What biaxial strain in the (100) plane gives AlInCu2O4 (Imm2) the in-plane stress we are after

The question was at which biaxial strain in the (100) plane the in-plane stress of AlInCu2O4 (Imm2) reaches 3.40 GPa, to within 0.30 GPa. I've tried to answer it with SevenNet-0+D3(BJ) calculations in SevenNet. The calculations can only be run at -1, -0.5, +0.5 and +1 %.

At -1 %, the starting point, the result was -3.43 GPa.

Because more stretching needs more tensile stress, a value that is too low tells you which side of the range to search. I therefore went to -0.5 % and got -1.70 GPa.

A straight line through the last two runs reaches the target at about +0.97 %. The nearest available setting is +1 %, which gave 3.33 GPa.

That falls within the tolerance, so no further runs were needed.